## Which of the crystals that contain niobium has the wanted elastic constant C33

Which crystal, of 8 crystals that contain niobium, reaches an elastic constant C33 of 210.6 GPa, within 20.0 GPa? Candidates are calculated singly with MACE-MPA-0+D3(BJ) in MACE 0.3.16. Earlier calculations give the formation energy of each candidate:

```
candidate  structure  formation energy (eV/atom)
CsLiNb2O6         R3                     -2.5825
KNbSe3           R3m                     -0.7974
TaNbTl2O6     P4/mmm                     -2.2606
TaNbAg2O6        R-3                     -2.0496
YNbSi2O8       I-4m2                     -3.0641
ScNbSi2O8      I-4m2                     -3.0478
NbGaO4         P-4m2                     -2.3464
Hf2TiNbO8      I-42m                     -3.3153
```

Among crystals that contain niobium, a higher formation energy has mostly gone with a lower elastic constant C33 in earlier results. The choice follows this trend.

For YNbSi2O8, the first candidate, the elastic constant C33 comes out as 442.1 GPa. Above the target. TaNbAg2O6 has a higher formation energy, -2.0496 eV/atom, and gives 258.3 GPa. That is too high, so the next candidate has a higher formation energy: KNbSe3, at -0.7974 eV/atom. It gives 53.1 GPa. After three runs, no match has been found. The results and the guiding rule place the formation energy of the wanted crystal between -2.0496 eV/atom and -0.7974 eV/atom, but no untried candidate lies in that interval. The nearest value came from TaNbAg2O6: 258.3 GPa.